**Target density of states at the Fermi level for TaVO4 (Cmmm): search over the biaxial strain in the (001) plane**

We search for the biaxial strain in the (001) plane that brings the density of states at the Fermi level of TaVO4 (Cmmm) to 0.411 states/eV per atom ± 0.008 states/eV per atom. All runs use PBE in VASP 6.6.1. Only the settings -0.8, 0, +0.8 and +1.6 % can be used.

The search begins at 0 %, which gives 0.475 states/eV per atom.

The value is above the target. To find the direction, we run at +1.6 % and get 0.412 states/eV per atom.

The target is met within the tolerance, and the search is complete.